**Screening of crystals of two elements for a target density**

Calculations with PBE+TS in VASP were run one candidate at a time to find which of 12 crystals of two elements gives a density of 4.03 g/cm³ within 0.30 g/cm³. The candidates and their known mean atomic mass were as follows.

| candidate | structure | mean atomic mass (u) |
|---|---|---|
| HfS2 | CdI2 type | 80.9 |
| HfC | rock salt | 95.3 |
| AlCl | rock salt | 31.2 |
| TaS2 | P6_3/mmc | 81.7 |
| GaP | wurtzite | 50.3 |
| TiAl | CsCl type | 37.4 |
| CoO | WC type | 37.5 |
| CdO | rock salt | 64.2 |
| InAs | zinc blende | 94.9 |
| TaSe2 | CdI2 type | 113.0 |
| ScF3 | ReO3 type | 25.5 |
| ScGa3 | Cu3Au type | 63.5 |

Earlier results for crystals of two elements showed that those with a higher mean atomic mass mostly had a higher density. This trend was used to choose the next candidate.

Run one was done for TaS2 and gave 7.34 g/cm³. Too high. The next candidate, CoO, had a lower mean atomic mass (37.5 u) and gave 6.78 g/cm³. With the result too high, the search moved to a lower mean atomic mass: ScF3 (25.5 u), which gave 2.53 g/cm³. A straight-line estimate through the two latest results pointed to a mean atomic mass near 29.7 u. Among the candidates left, AlCl (31.2 u) was closest. Its result was 1.89 g/cm³. For AlCl, the value went the wrong way despite the mean atomic mass. Other factors evidently played a part, and the search went on. Since the value fell short of the target, TiAl was chosen for its higher mean atomic mass of 37.4 u. The result was 4.16 g/cm³. This crystal fulfilled the target, 4.03 g/cm³, and the search ended after five runs.